Search among 11 films with (010) faces for an electron affinity of 1.5 eV, within 0.1 eV. Each candidate is calculated separately with r2SCAN+D4, using VASP 6.6.1. The structures used here are those relaxed with r2SCAN.

Previous calculations provide the band gap of all candidates. They are collected in the following table.

\begin{tabular}{lrrr}
\hline
candidate & crystal structure & film & band gap (eV) \\
\hline
AlIn2SbP2(010) & Imm2 & 8.6 Å & 0.852 \\
NaHO(010) & P2\_1/m & 8.4 Å & 3.267 \\
LaCO(010) & C2/m & 7.9 Å & 3.238 \\
Ga3Sb2As(010) & Imm2 & 19.0 Å & 0.568 \\
Si2N2O(010) & Cmc2\_1 & 11.1 Å & 3.693 \\
AlGa2As3(010) & Imm2 & 12.1 Å & 1.238 \\
SrSO3(010) & P2\_1/m & 10.5 Å & 4.536 \\
Al2GaBi3(010) & Imm2 & 20.2 Å & 0.229 \\
NaHS(010) & P2\_1/m & 9.0 Å & 3.857 \\
CdP2(010) & Pna2\_1 & 11.0 Å & 1.092 \\
Au2O3(010) & Fdd2 & 12.8 Å & 0.429 \\
\hline
\end{tabular}

In earlier results for films with (010) faces, the band gap and the electron affinity mostly move in opposite directions: a larger band gap, a smaller electron affinity. This trend guides the search among the candidates. We start with Al2GaBi3(010). The result is 4.1 eV. Since the value exceeds the target, we move to a larger band gap and take LaCO(010), whose band gap is 3.238 eV. The result is 1.5 eV. The result is within the tolerance, so this is the crystal that was looked for.